### A search over biaxial strain in the (0001) plane for a target volume per atom of C (P6_3/mmc)

At which biaxial strain in the (0001) plane does C (P6_3/mmc) have a volume per atom of 5.89 Å³, within 0.01 Å³? We answer this question with RPBE calculations in GPAW 26.7.0. For this question, the available settings are -0.8, 0, +0.8 and +1.6 %, and we cannot compute any values in between.

We start at 0 % and obtain 5.79 Å³. The current value is too low, and stretching a crystal usually gives it more volume. The next setting is therefore +0.8 %. It returns 5.89 Å³. This lies within the tolerance of the target, so the search ends after two runs.